The task is to find the strain along [001] under uniaxial stress at which Al2In3Sb3As2 (Imm2) has a volume per atom of 31.115 Å³, within 0.020 Å³, using PBE calculations in SIESTA 5.4.2. Runs are possible at -3, -2, -1 and 0 %, and at no other settings.

At 0 %, the starting point, the result is 31.418 Å³.
The result so far is too high, and physics points the way: stretching a crystal usually gives it more volume. Moving accordingly to -2 % gives 31.217 Å³.
The last two points, joined by a straight line, suggest about -3.0 %. Taking the nearest setting, -3 %, the result is 31.114 Å³.
That is within the tolerance, so the search ends after three runs.